The question here is which of 10 crystals of space group Amm2 that contain nickel has a maximum zone-centre phonon frequency without LO shift of 347.8 cm⁻¹, within 20.0 cm⁻¹. We calculate the maximum zone-centre phonon frequency without LO shift one candidate at a time, with SevenNet-l3i5 in SevenNet. Each candidate's bulk modulus is known from previous calculations and is listed below.

```
candidate    bulk modulus (GPa)
CoNi2B3                     275
Fe2CoNi3B6                  254
Zr2HfAl3Ni3                 141
Fe3CoNiPd                   179
Ti2NiPd3Ge3                 149
Ni3Pt2RuSi3                 230
Mn3Ni3Sn2                   135
Ni3Ir2RuSi3                 248
NiCu4Au3Sn4                  98
Ni2Pd3PtSi3                 189
```

Previous results for crystals of space group Amm2 that contain nickel show maximum zone-centre phonon frequency without LO shift mostly increasing with bulk modulus, so the candidates are chosen with that in mind.

1. First up is NiCu4Au3Sn4. The calculation gives a maximum zone-centre phonon frequency without LO shift of 204.3 cm⁻¹.
2. The result is below the target. Next is Zr2HfAl3Ni3, whose bulk modulus is higher at 141 GPa, and it comes out at 334.9 cm⁻¹.

The result lies within the tolerance, which makes this crystal the answer.